**Selecting a crystal by shear modulus among crystals of three elements**

PET-OMat-S calculations in UPET 0.3.1 are run one candidate at a time to find which of 13 crystals of three elements has a shear modulus of 12.14 GPa, within 2.00 GPa. The table below lists the volume per atom of each candidate, taken from earlier calculations.

| candidate | structure | volume per atom (Å³) |
|---|---|---|
| Ca3SiN | Pm-3m | 22.2 |
| ScNbNi2 | Pm | 15.4 |
| HfSn5N8 | I-4 | 15.6 |
| CsBaSb4 | Pm | 41.4 |
| LiZrTa | P6_3/mmc | 18.0 |
| RbLiSe | P4/nmm | 27.2 |
| Mg5HgS6 | P3m1 | 23.7 |
| MgGa2Se4 | I-42m | 26.1 |
| Li6CoSn2 | P-62m | 17.9 |
| In8SbP7 | Cm | 27.6 |
| InAgSe2 | P4/nmm | 23.3 |
| Li3FeN2 | Ibam | 9.1 |
| Sc3InN4 | R-3m | 11.9 |

The choice is guided by earlier results for crystals of three elements: those with a larger volume per atom mostly have a lower shear modulus. The search begins with HfSn5N8, which gives 39.28 GPa. Since the result is too high, InAgSe2 is chosen for its larger volume per atom (23.3 Å³). It gives 15.01 GPa. From a linear estimate through the last two results, the target lies near a volume per atom of 24.2 Å³. The closest remaining candidate is Mg5HgS6, at 23.7 Å³, giving 18.32 GPa. Contrary to the rule of thumb, the value for Mg5HgS6 is further from the target, so more than volume per atom matters. The search proceeds. MgGa2Se4 follows, as its volume per atom of 26.1 Å³ is larger and the last result was too high. The result is 19.41 GPa. The result for MgGa2Se4 moved away from the target, against the rule of thumb, so volume per atom is not all that counts. The search goes on. RbLiSe follows, as its volume per atom of 27.2 Å³ is larger and the last result was too high. The result is 13.37 GPa. This is within the tolerance of the target, so this crystal is the one sought.